Screening cadmium-doped crystals for a target change in volume per atom

Goal: find which of 8 cadmium-doped crystals has a change in volume per atom of 1.72 %, within 0.10 %. We calculate the change in volume per atom one candidate at a time with PBEsol in Quantum ESPRESSO.

Earlier calculations supply the distance to the site's neighbours of the candidates. They appear in the following table.

```
candidate,crystal structure,defect,mean distance to neighbours (Å)
ScAlN2,P-3m1,"Cd-doped, cell of 48 atoms",2.2425
La2ScAlO6,R-3,"Cd-doped, cell of 40 atoms",2.1481
Sc2GaInO6,R3,"Cd-doped, cell of 40 atoms",2.2311
AlN,wurtzite,"Cd-doped, cell of 36 atoms",2.1621
InAg3,Cu3Au type,"Cd-doped, cell of 32 atoms",2.9182
CuAu3,P4/mmm,"Cd-doped, cell of 32 atoms",2.7956
InHgPt,P3m1,"Cd-doped, cell of 36 atoms",2.8167
MnS,rock salt,"Cd-doped, cell of 32 atoms",2.5949
```

Earlier results for cadmium-doped crystals show that those with a larger distance to the site's neighbours mostly have a smaller change in volume per atom. This guides the choice of candidates.

1. Cd-doped InHgPt goes first, with a change in volume per atom of -0.05 %.
2. Below target, so a smaller distance to the site's neighbours is next: Cd-doped ScAlN2 (2.2425 Å) gives 2.08 %.
3. Since the value is too high, we try Cd-doped MnS, which has a larger distance to the site's neighbours (2.5949 Å). Result: 3.06 %.
4. Against expectation, Cd-doped MnS takes us further from the target. Clearly the distance to the site's neighbours is not the only factor. We carry on. We need a lower value and turn to Cd-doped CuAu3, with a larger distance to the site's neighbours of 2.7956 Å. It returns 1.69 %.

The result meets the target of 1.72 %, so this crystal is the answer.